The task is to find, among 15 crystals of space group P31m that contain nitrogen, one with a lattice parameter a of 5.85 Å within 0.04 Å. Candidates are calculated one after another using r2SCAN in the unnamed plane-wave code. We already know the mean atomic mass of all the candidates. The values are listed below.

\begin{tabular}{lr}
\hline
candidate & mean atomic mass (u) \\
\hline
Al6PN5 & 21.91 \\
Sc3Al3In5BN12 & 40.37 \\
Ga6As5N & 67.25 \\
In6PN5 & 65.83 \\
ZrTi2Zn3N6 & 38.93 \\
AlIn5N6 & 57.09 \\
AlGa2In3N6 & 49.58 \\
Hf3W3C5N & 96.75 \\
GaIn5N6 & 60.66 \\
B6PN5 & 13.82 \\
In5BN6 & 55.75 \\
Al3Ga2InN6 & 34.94 \\
Al6AsN5 & 25.57 \\
Ga6PN5 & 43.28 \\
ScAl2In3N6 & 43.95 \\
\hline
\end{tabular}

For crystals of space group P31m that contain nitrogen, previous calculations suggest that the mean atomic mass and the lattice parameter a tend to rise together. We choose the next candidate on that basis.

Our first candidate, Al3Ga2InN6, gives 5.55 Å. To bring the value up, we pick a crystal with a higher mean atomic mass: ScAl2In3N6, at 43.95 u. This gives 5.87 Å. The target of 5.85 Å is met within the tolerance, so this is the crystal we wanted.